The question for SnPbO2 (single layer) is at which biaxial strain in its plane its film height reaches 2.35 Å, within 0.01 Å. I am answering it with PBE calculations in GPAW 26.7.0. I can only run calculations at the following settings: 0, +0.8, +1.6 and +3.2 %.

My first calculation was at 0 %. The result is 2.46 Å. Since the first value, taken at one end of the available settings, was too high, the remaining candidates all lie on a single side. Next comes +1.6 %, and it gives 2.41 Å. From a straight line through the two most recent points, the target should be near +3.52 %. Running at +3.2 %, the closest available setting, gives 2.35 Å. With that, the target of 2.35 Å is met within the tolerance, after three runs in total.